This search goes through 10 crystals of space group R3m to find one with a density of 2.840 g/cm³, within 0.400 g/cm³. The density is calculated with PBE in SIESTA 5.4.2, one candidate at a time. We already know the mean atomic mass of all candidates. It is listed below.

```
candidate,mean atomic mass (u)
TaCo3CuW,100.9
Zn4CdS5,53.4
NaLiBrCl,36.3
GaB3As4,50.2
NbW3C3,97.2
MgZn2In2O6,43.7
TiSi3O8,21.7
MgZn4S5,44.6
SiGe4SnN8,39.2
Ta3NbC3,96.0
```

Here a trend helps: among crystals of space group R3m, a higher mean atomic mass mostly goes with a higher density, according to earlier results. This guides which candidate to try next.

The first candidate is GaB3As4, and its density comes out as 5.043 g/cm³. The value lies above the target. A crystal with a lower mean atomic mass is therefore next: NaLiBrCl, whose mean atomic mass is 36.3 u. It gives 2.741 g/cm³. That value is close enough to the target of 2.840 g/cm³, and this crystal is the one the search was after. It took two runs.